Search among crystals that contain chromium for a wanted transverse speed of sound

The search covers 14 crystals that contain chromium. Sought: a transverse speed of sound of 2.226 km/s within 0.100 km/s, calculated with PET-OMat-S in UPET, one candidate per run.

Volume per atom of each candidate, from earlier calculations:

| candidate | structure | volume per atom (Å³) |
|---|---|---|
| CrFe10W | Cm | 10.99 |
| Ti2NbVCr2N6 | P-3m1 | 9.43 |
| CrCdS2 | R3m | 23.28 |
| V3CrTe6 | R-3 | 24.95 |
| NbCrO4 | Cmmm | 11.39 |
| ZrCrCN | P4/mmm | 11.19 |
| Zr2CrSi6 | C222 | 15.08 |
| HfTi2CrN4 | Cmmm | 9.92 |
| HfCrCN | R3m | 10.62 |
| Mg2CrMoN4 | P-6m2 | 9.28 |
| MnCr3Co4Ge4 | C2/m | 12.24 |
| CrPdPt3 | Cm | 14.99 |
| NaCrMoS4 | P2/m | 20.26 |
| NbVCrN3 | P-62m | 10.07 |

The choice of candidate relies on earlier results for crystals that contain chromium, in which a larger volume per atom mostly came with a lower transverse speed of sound.

Run 1: V3CrTe6. Result 1.667 km/s. Being below the target, this result points to a crystal with a smaller volume per atom. CrCdS2, whose volume per atom is 23.28 Å³, gives 1.444 km/s. Against the rule of thumb, CrCdS2 lands further from the target. The volume per atom alone does not decide the result. A smaller volume per atom should raise the result. Candidate NaCrMoS4 (20.26 Å³) gives 2.306 km/s. This crystal is the one sought. Search complete.